# Finding the strain along [11-20] under uniaxial stress that gives SiC (P3m1) a specified uniaxial stress

This problem asks for the strain along [11-20] under uniaxial stress that brings the uniaxial stress of SiC (P3m1) to 14.4 GPa, within 2.0 GPa. Each run is a HISS calculation in the unnamed code. Only the settings -3, -1.5, +1.5 and +3 % are available for the runs.

At -3 %, the first calculation yields -17.1 GPa. It is known that more stretching needs more tensile stress. As the value so far is too low, the next setting lies on the side this indicates, and the run at +1.5 % gives 7.7 GPa. The straight line through the two most recent results meets the target at roughly +2.7 %. At +3 %, the nearest setting available, the result is 14.7 GPa. This result is acceptable within the tolerance, which ends the search.